### AlBSbP (P3m1) and pressure: a step-by-step search for a wanted density

Our question is at what pressure the density of AlBSbP (P3m1) reaches 4.40 g/cm³, allowing a tolerance of 0.02 g/cm³. To answer it, we run calculations with PBEsol+D3(BJ) in SIESTA. Only 0, 3, 6, 9 and 12 GPa are available as settings for the runs, and any answer must be chosen from among them.

To get started, we calculate at 0 GPa and obtain 4.15 g/cm³. Since the result so far is too low and since pressure raises the density, the sensible next step is 3 GPa. Running it gives 4.28 g/cm³. A linear estimate from the last two runs points to roughly 5.8 GPa. The nearest setting we can use is 6 GPa, which gives 4.40 g/cm³. That result is close enough to the target, 4.40 g/cm³, and the search ends after three runs.